## Pressure required for a given lattice parameter a of GaIn3Se3S (P3m1)

This search looks for the pressure that gives GaIn3Se3S (P3m1) a lattice parameter a of 3.86 Å, allowing 0.01 Å. All runs are done in VASP with r2SCAN+rVV10. Runs are possible only at the following settings: 0, 2, 4 and 8 GPa.

At 8 GPa, the first calculation yields 3.75 Å.

So far the result is too low. It is known that pressure usually shortens the lattice parameters. The next setting is therefore 4 GPa, and it yields 3.82 Å.

Fitting a straight line to the last two results puts the target near 1.7 GPa. The run is made at 2 GPa, the nearest available setting, and gives 3.86 Å.

The result matches 3.86 Å within the tolerance. The search ends here.